Which of 11 crystals that contain calcium has a c-axis lattice thermal conductivity at 300 K of 8.52 W/(m K), within 0.20 W/(m K)? Calculations with PBEsol in VASP 6.6.1, one candidate at a time, can find out. Earlier calculations already give the transverse speed of sound of each candidate, as the table shows.

\begin{tabular}{lr}
\hline
candidate & transverse speed of sound (km/s) \\
\hline
CaMgS2 (P4/mmm) & 4.15 \\
Sr2CaO3 (P-3m1) & 3.72 \\
Ca2MgTe3 (P-3m1) & 2.37 \\
CaCdC2O6 (R-3) & 2.95 \\
Ca2PBr (R-3m) & 2.80 \\
CaAlPO (P6\_3mc) & 4.16 \\
CaMg2AsP (P3m1) & 3.72 \\
Ca2AsBr (R-3m) & 2.44 \\
CaSnB2O6 (R-3) & 3.81 \\
CaClF (P4/nmm) & 3.09 \\
Ca2AsI (R-3m) & 2.32 \\
\hline
\end{tabular}

For crystals that contain calcium, earlier calculations suggest that the c-axis lattice thermal conductivity at 300 K is mostly higher when the transverse speed of sound is higher. The choice of candidates follows that trend.

The search starts with CaClF, which gives 2.05 W/(m K).

Below the target, then. Next in line is CaAlPO, chosen for its higher transverse speed of sound of 4.16 km/s, and it gives 8.46 W/(m K).

That matches the target of 8.52 W/(m K), so this crystal is the one sought.